Control of the uniaxial stress of Zr3Ti3C2N4 (Pmm2) by the strain along [010] under uniaxial stress

At which strain along [010] under uniaxial stress does the uniaxial stress of Zr3Ti3C2N4 (Pmm2) reach -10.46 GPa, within 1.00 GPa? PET-OMAD-S calculations in UPET answer this. Calculations are available only at the following settings: -2.4, -1.2, +1.2 and +2.4 %.

At +2.4 %, the first run yields 9.86 GPa. The result is too high, and because more stretching needs more tensile stress, the next setting is +1.2 %. It yields 5.31 GPa. Drawing a straight line through the last two results puts the target near -3.0 %. At -2.4 %, the nearest setting, the value is -13.46 GPa. The runs at -2.4 % and +1.2 % lie on either side of the target. At -1.2 %, in between, the value is -6.27 GPa. Between the adjacent settings -2.4 % and -1.2 % the result passes through -10.46 GPa, but neither setting gives a value within the tolerance. The best available choice is -2.4 %, at -13.46 GPa. The target would be reached at about -1.9 % on a straight line between the two results.